The goal here is to find, among 12 films that contain phosphorus, a crystal with an ionisation energy of 5.216 eV, within 0.030 eV. Each candidate is calculated separately with PBE+D3(BJ) in GPAW. The crystal structures were relaxed beforehand with PBEsol, a different method from the one used for these calculations.

From earlier calculations, the candidates have the following values of band gap.

```
candidate         crystal structure                   film  band gap (eV)
BP(10-10)                  wurtzite                  8.3 Å          0.678
Al2InAsP2(100)                 Imm2                  6.0 Å          0.493
Al5AsP4(100)                    I-4                  8.7 Å          0.580
BiP(11-20)                      R3m                 12.2 Å          0.167
AlInAsP(11-20)                  R3m                 12.2 Å          1.053
AlGa2As2P(11-20)               P3m1                  7.9 Å          1.092
Al3GaP4(010)                     Cm                  9.6 Å          1.788
Ga3SbAsP(11-20)                P3m1                  6.1 Å          0.245
GaP(110)                zinc blende                  9.6 Å          1.010
Al4AsP3(010)                     Cm                  7.8 Å          1.295
Si15P2N18(0001)                   –  7 Å, P at the surface          1.508
GaTlAsP(11-20)                  R3m                  8.3 Å          0.878
```

For films that contain phosphorus, a larger band gap has mostly gone together with a higher ionisation energy in earlier results, and this helps us decide which candidate to try.

1. We begin with Si15P2N18(0001). Its ionisation energy comes out as 5.804 eV.
2. That is too high. Moving to a smaller band gap, we take GaTlAsP(11-20), whose band gap is 0.878 eV. Its result is 5.020 eV.
3. From a linear estimate, a band gap of about 1.036 eV should hit the target. Of the remaining crystals, AlInAsP(11-20) is closest at 1.053 eV, and its result is 5.015 eV.
4. The result for AlInAsP(11-20) went the wrong way, despite the rule of thumb. The band gap alone does not settle the question, so we keep searching. Since the result is below the target, we look for a larger band gap. Al4AsP3(010), at 1.295 eV, gives 5.668 eV.
5. Drawing a straight line through the previous two points, the target should be near a band gap of 1.127 eV. The nearest remaining candidate is AlGa2As2P(11-20), at 1.092 eV, which gives 5.215 eV.

With a result this close to 5.216 eV, this crystal is the answer, found after five runs.